**Finding a crystal with a target change in volume per atom among point defects in crystals that contain carbon**

The aim was to find, among 14 point defects in crystals that contain carbon, a crystal whose change in volume per atom is 3.24 % to within 0.20 %. Each candidate was calculated separately using PET-OMAD-S in UPET 0.3.1. Listed here is the distance to the site's neighbours of each candidate, as obtained in earlier calculations.

```
candidate	crystal structure	defect	mean distance to neighbours (Å)
Ti2TaSi3C6	P3m1	4.17% N	1.9835
Hf2Ti2NbC5	R3m	20% B	2.3270
Ta2GaC	P6_3/mmc	Si-doped, cell of 32 atoms	2.3403
TaMoCN	P-6m2	Cl-doped, cell of 32 atoms	2.6378
HfNbAlC	P-3m1	12.5% Sc	2.2593
Si2Ge2SnC	P3m1	P-doped, cell of 24 atoms	2.2545
Ge3C	R3m	8.33% P	2.0410
Ti3AlC2	P6_3/mmc	16.7% Nb	2.1380
W2C	P-31m	P-doped, cell of 27 atoms	2.2978
ZrHfCN	R3m	Ti-doped, cell of 28 atoms	2.2497
Si3C	P-4m2	8.33% P, +1.2% biaxial strain in the (001) plane	2.2840
Si4GeC3	P-43m	12.5% Ga	2.1170
TiMoC2	R-3m	Nb-doped, cell of 28 atoms	2.1845
NbSi5C6	P3m1	4.17% B	2.0614
```

The choice of the next candidate is guided by earlier results for point defects in crystals that contain carbon, in which a larger distance to the site's neighbours mostly coincided with a larger change in volume per atom.

For the first candidate, Ge3C with 8.33% P, the change in volume per atom comes out as −0.83 %. Since the result is below the target, I chose a crystal with a larger distance to the site's neighbours, namely Si-doped Ta2GaC (2.3403 Å), which gave 3.22 %. This crystal is accordingly the one that was being looked for, and no further candidates need to be examined.